The biaxial strain in the (0001) plane at which the strain normal to the plane of Li2TaNbS6 (R3) reaches -1.3 %, within 0.1 %, was determined from PET-OMat-S calculations performed with UPET. Runs can be performed only at the settings -2, -1, +1 and +2 %, and no intermediate values are accessible.

A value of 0.7 % resulted from the initial run at -1 %. The value obtained so far was too high. Since a crystal that is stretched in a plane usually gets thinner across it, the search moved to +2 %, which gave -1.3 %. The deviation from the target of -1.3 % is smaller than the tolerance, and the search was stopped at this point.